### The bulk modulus of crystals of three elements and the choice of a suitable crystal

From 16 crystals of three elements, a crystal is to be identified whose bulk modulus is 78 GPa, within 10 GPa. The bulk modulus is obtained one candidate at a time from PBE calculations in the unnamed plane-wave code.

For each candidate, the volume per atom has already been calculated. The values are as follows.

```
candidate          volume per atom (Å³)
HfCd2O4 (Pbam)                     13.5
AlGa3P4 (P-4m2)                    20.9
In4AsP3 (P-43m)                    27.2
W2MoN3 (Cm)                        10.3
GaBP2 (R3m)                        16.1
NbNiMo2 (Heusler)                  15.2
K2WCl6 (Fm-3m)                     27.8
Y3GaO6 (R3)                        13.4
AlGa2Sb3 (Imm2)                    30.0
ZnWO3 (C2/m)                       11.7
FeCoSi4 (Imma)                     12.9
Y2GaN3 (P3m1)                      16.2
Al3GaO6 (R-3)                       9.6
Hf3NbC4 (Pm-3m)                    12.2
Ni6Sn2P (P-62m)                    13.5
Ti2Nb3N5 (R-3m)                    10.3
```

Among crystals of three elements, the bulk modulus has in earlier results mostly fallen as the volume per atom rises, and the search is guided accordingly. Starting with Ni6Sn2P, the calculated bulk modulus is 143 GPa. Since the value is too high, a candidate with a larger volume per atom is chosen, namely GaBP2 (16.1 Å³). The calculation gives 103 GPa. The last two results, joined by a straight line, point to a volume per atom of about 17.7 Å³. The nearest candidate left is Y2GaN3 (16.2 Å³), which gives 115 GPa. The value for Y2GaN3 departs from the target, contrary to expectation from the volume per atom. Other factors evidently play a part. The search proceeds. As the value exceeds the target, the next candidate should have a larger volume per atom. This is AlGa3P4, at 20.9 Å³, which gives 78 GPa. This crystal therefore satisfies the condition, and the search ends after four runs.